Search for the strain along [110] under uniaxial stress at which Zr2CuOs (P4/mmm) reaches a set volume per atom

The question is at which strain along [110] under uniaxial stress the volume per atom of Zr2CuOs (P4/mmm) reaches 17.604 Å³, within 0.008 Å³. I answer it with PBE calculations in VASP 6.6.1. I can run the calculations only at the following settings: -1.6, -0.8, 0, +0.8 and +1.6 %.

Run 1 is at +1.6 %. It gives 17.732 Å³. The last run left the value too high. Given that stretching a crystal usually gives it more volume, the next setting should be 0 %. With it I get 17.646 Å³. From a straight line through the last two results, I expect the target near −0.78 %. At −0.8 %, the nearest setting I can use, the result is 17.607 Å³. The result lies within the tolerance. I end the search after three runs.